We searched for the pressure that brought the volume per atom of Sc6InN7 (Immm) to 11.13 Å³, to within 0.03 Å³, using LDA calculations in VASP. Only a fixed set of settings was available for the simulations: 0, 3, 6, 9 and 12 GPa.

Starting at 9 GPa, the calculation returned 10.71 Å³.

The value so far was too low. Since pressure lowers the volume per atom, the next run used 6 GPa, which gave 10.84 Å³.

A linear estimate from the last two runs put the target near -0.7 GPa, so the run was made at 0 GPa, the closest setting available. It gave 11.12 Å³.

That settled it. The result lay within the tolerance, and three runs had been enough.

For reference, the runs appear below in the sequence in which they were performed.

\begin{tabular}{lr}
\hline
pressure (GPa) & volume per atom (Å³) \\
\hline
9 & 10.71 \\
6 & 10.84 \\
0 & 11.12 \\
\hline
\end{tabular}